Which of 11 crystals that contain aluminium has an effective hole mass of 0.211 mₑ, within 0.050 mₑ? To answer this, the effective hole mass is computed with PBE, using GPAW, for one candidate at a time. Structural relaxation was done separately, with PBEsol, before the properties were calculated.

The following table summarizes the band gap of the candidates, as obtained in earlier calculations.

| candidate | structure | band gap (eV) |
|---|---|---|
| Al2GaIn2As2P3 | Pm | 0.7 |
| BaTiAl2O6 | R32 | 1.6 |
| ZnAl2SnN4 | Pm | 0.8 |
| Li3AlGa2O6 | C2/m | 4.6 |
| BaHfAl2O6 | R32 | 3.3 |
| MgAl4CdO8 | F-43m | 3.6 |
| AlGa2As3 | Cm | 0.8 |
| AlGa3Ag4Te4Se4 | C2 | 0.5 |
| Al2GaIn3N6 | Cm | 1.0 |
| AlGa3In2P6 | Cm | 1.4 |
| SrLiAl2InP4 | P-42m | 1.0 |

Earlier results for crystals that contain aluminium indicate that the band gap and the effective hole mass mostly rise together. Candidates with a larger band gap are therefore expected to have a larger effective hole mass.

The first candidate is MgAl4CdO8, whose effective hole mass comes out as 1.081 mₑ. This is too high, so the next candidate should have a smaller band gap: AlGa3In2P6, with 1.4 eV. It gives 0.227 mₑ. This crystal meets the target of 0.211 mₑ within the tolerance, and the search ends after two runs.